# Finding the biaxial strain in its plane that gives W2Se3S (single layer) a chosen minimum direct gap

Goal: find the biaxial strain in its plane at which the minimum direct gap of W2Se3S (single layer) equals 1.600 eV to within 0.010 eV. Method: PBEsol calculations in VASP 6.6.1. Runs can be done at 0, +0.5, +1 and +2 %, and at no other setting.

The first run, at 0 %, gives 1.689 eV.
The result of the first run, made at the edge of the range of settings, was above the target. This leaves settings on one side only. Of these, +0.5 % is run next, with the result 1.652 eV.
The linear estimate from the last two runs is about +1.20 %. At +1 %, the nearest available setting, the result is 1.598 eV.
This result is within the tolerance, and the search ends after three runs.